### Finding the biaxial strain in the (100) plane that gives Zr4HfO10 (I4/m) a chosen band gap

Here the band gap of Zr4HfO10 (I4/m) should come out at 3.333 eV, within 0.010 eV. The unknown is the biaxial strain in the (100) plane. We search for it with PBE runs in VASP. Runs are only possible at 0, +0.5, +1 and +1.5 %.

We start at +1.5 %. The result is 3.145 eV. Starting at an extreme setting gave a value that was too low. Only one direction is now open. The next run uses +1 % and returns 3.217 eV. Fit a straight line to the last two points. It meets the target at about +0.19 %. So the next run is at 0 %, the nearest setting, and gives 3.364 eV. Since the target falls between the values at 0 % and +1 %, we pick +0.5 % next. It yields 3.291 eV. The search ends without a match. Results for the neighbouring settings 0 % and +0.5 % bracket 3.333 eV, but neither is close enough. We keep 0 %, which gives 3.364 eV. A straight line between them meets the target near +0.21 %.